## Screening crystals of three elements for a chosen band gap

Among 12 crystals of three elements, I searched for one with a band gap within 0.06 eV of 1.02 eV, calculating the candidates one at a time with WC in GPAW 26.7.0. Earlier calculations give the mean nearest-neighbour distance of all candidates, as listed below.

```
candidate              mean nearest-neighbour distance (Å)
Zn2TeSe (Pmc2_1)                                      2.49
CaHfS3 (R32)                                          2.58
LiInAg2 (Heusler)                                     2.82
Al4As3P (Amm2)                                        2.42
SiGeSn2 (P3m1)                                        2.52
LiInSe (P4/mmm)                                       2.65
Al2TeC (I-42d)                                        2.17
KHgSb (P6_3mc)                                        3.02
TiInAu (half-Heusler)                                 2.71
TaFeSb (half-Heusler)                                 2.55
HfSnO4 (Cmmm)                                         2.07
HfWSi (P3m1)                                          2.55
```

I relied on a trend seen in earlier results for crystals of three elements: where the mean nearest-neighbour distance is larger, the band gap mostly falls.

A first run for LiInSe gives 0.00 eV. Since the result is too low, the next candidate has a smaller mean nearest-neighbour distance. I chose Al4As3P (2.42 Å), which gives 1.18 eV. The linear estimate from the last two results is a mean nearest-neighbour distance of about 2.45 Å. Among the remaining crystals, Zn2TeSe with 2.49 Å is nearest, and its result is 1.04 eV. This is the crystal sought, with a value that matches 1.02 eV within the tolerance.